This search looks for a crystal among 17 crystals that contain cobalt whose net spin moment per atom comes to 0.60 μB, to within 0.08 μB. Each is calculated in turn with r2SCAN in GPAW 26.7.0. Earlier calculations supply volume per atom for all candidates, listed below.

```
candidate,volume per atom (Å³)
Fe4Co5Ni (P4/mmm),11.337
Rb2CoF6 (Fm-3m),16.687
NbCo2Pt (P4/mmm),13.227
Fe2CoGe (F-43m),11.617
TiCo4W (R-3m),12.450
CdCo (P6/mmm),17.394
CoPtMo2 (P3m1),14.571
MnGaCo2 (Heusler),11.531
BaCo2As2 (I4/mmm),19.832
Al2CoPt (Heusler),13.198
Fe7Co (Im-3m),11.649
MnInCo2 (Heusler),13.495
HfAlCo2 (P4/mmm),13.692
Al2Co (CdI2 type),13.424
Co3InN (Pm-3m),11.217
CoNi2 (CdI2 type),10.625
Mn2CoNi (P4/mmm),12.052
```

Among crystals that contain cobalt, earlier results link a larger volume per atom to a smaller net spin moment per atom in most cases. The search uses this to pick the next candidate.

The first crystal calculated is BaCo2As2, with a net spin moment per atom of 0.25 μB. The result is below target, so Rb2CoF6, with a smaller volume per atom of 16.687 Å³, is next. It gives 0.56 μB. This crystal is the one the search was looking for.